At which pressure does the density of Rb2Se (antifluorite) come to 3.56 g/cm³, within 0.03 g/cm³? Calculations with r2SCAN in GPAW answer this. At present, the runs are limited to 0, 1, 2 and 4 GPa.

First, at 0 GPa: 3.20 g/cm³. It is known that pressure raises the density. With the current value too low, the next setting is 2 GPa, and it gives 3.54 g/cm³. Since this lies within the tolerance of the target, no further runs are needed.